Finding a target maximum zone-centre phonon frequency without LO shift among crystals of space group R32

The aim was to find which of 10 crystals of space group R32 had a maximum zone-centre phonon frequency without LO shift of 774.53 cm⁻¹, within 8.00 cm⁻¹. The maximum zone-centre phonon frequency without LO shift was calculated for one candidate at a time with SevenNet-l3i5+D3(BJ) in SevenNet. Values of the volume per atom were available from earlier calculations for all candidates. They are collected in the table below.

<table>
<tr><th>candidate</th><th>volume per atom (Å³)</th></tr>
<tr><td>NaLiTa2Se6</td><td>22.96</td></tr>
<tr><td>LaYSc2O6</td><td>12.93</td></tr>
<tr><td>YInO3</td><td>13.88</td></tr>
<tr><td>BaAl2SnO6</td><td>11.16</td></tr>
<tr><td>YGaO3</td><td>12.24</td></tr>
<tr><td>LuYSc2O6</td><td>12.37</td></tr>
<tr><td>Mg2SiCO6</td><td>10.06</td></tr>
<tr><td>NdLu2YO6</td><td>14.05</td></tr>
<tr><td>YAlO3</td><td>11.45</td></tr>
<tr><td>CdSnO3</td><td>13.27</td></tr>
</table>

In earlier results for crystals of space group R32, those with a larger volume per atom mostly had a lower maximum zone-centre phonon frequency without LO shift, and this trend guided the search.

1. The first candidate was LuYSc2O6, with a maximum zone-centre phonon frequency without LO shift of 687.24 cm⁻¹.
2. The result was below the target, and the next candidate was chosen with a smaller volume per atom. This was BaAl2SnO6 (11.16 Å³), which gave 770.86 cm⁻¹.

This crystal satisfied the target within the tolerance, and no further candidates were checked.